## Finding the strain along [110] under uniaxial stress that gives SnO2 (I4_1/amd) a chosen minimum direct gap

For SnO2 (I4_1/amd), the question is which strain along [110] under uniaxial stress gives a minimum direct gap of 1.76 eV, with a tolerance of 0.01 eV. The runs use LDA in FLEUR. Before these calculations, the structures were relaxed with a different method, PBEsol. Calculations are available only at -3, -2, -1 and 0 %.

The first run, at -3 %, gives 1.67 eV. At the first setting, which lies at the edge of the range, the value was too low. The search continues on the only side left, with -1 %, and the result is 1.76 eV. The target is reached within the tolerance, and the search finishes here.